The task: find the pressure at which CaClF (P4/nmm) has a band gap of 7.04 eV, give or take 0.01 eV. Calculations with HSE06@PBE, run in GPAW 26.7.0, will answer it. One detail to keep in mind is that the crystal structures were relaxed with PBEsol before these calculations were made. In this tutorial, the only settings we can run are 0, 2.5, 5 and 10 GPa.

The first calculation, at 5 GPa, gives 7.18 eV. This value is above the target, and one point alone does not show the direction to move. A second run at 2.5 GPa gives 7.25 eV.

Next, we draw a straight line through the last two points. It meets the target near 10.0 GPa, so we run at 10 GPa, the closest setting, and get 7.04 eV. This result is close enough to the target of 7.04 eV, and the search stops here after three runs.